# Crystals of space group Pm: selection by minimum direct gap

Which of 13 crystals of space group Pm has a minimum direct gap of 1.24 eV, within 0.10 eV? To answer this, the minimum direct gap is computed with r2SCAN, using the unnamed code, for one candidate at a time.

The following table summarizes the volume per atom of the candidates, as obtained in earlier calculations.

| candidate | volume per atom (Å³) |
|---|---|
| Zr2HfSiO8 | 11.509 |
| Al7GaP8 | 20.532 |
| ZrTi3O8 | 17.578 |
| Ba2SrTi3O9 | 12.652 |
| Al2In2As3P | 24.807 |
| TaNbSb2O10 | 13.700 |
| Si3GeSn2N8 | 12.594 |
| WSnO5 | 13.509 |
| Si5GeN8 | 10.703 |
| Ta2NbAsO10 | 13.234 |
| AlIn3N4 | 14.155 |
| Ga3AlN4 | 11.129 |
| TiSi4GeN8 | 11.262 |

In earlier results for crystals of space group Pm, those with a larger volume per atom mostly had a smaller minimum direct gap. The search relies on this trend when choosing candidates.

The search begins with TaNbSb2O10, and the calculation gives 2.75 eV. The value exceeds the target. The next choice is Al7GaP8, which has a larger volume per atom of 20.532 Å³, and the calculation gives 2.19 eV. The result lies above the target, so the search turns to Al2In2As3P, whose volume per atom of 24.807 Å³ is larger. Its calculated value is 1.28 eV. Since this result is within the tolerance of the target value, the search among the candidates is complete.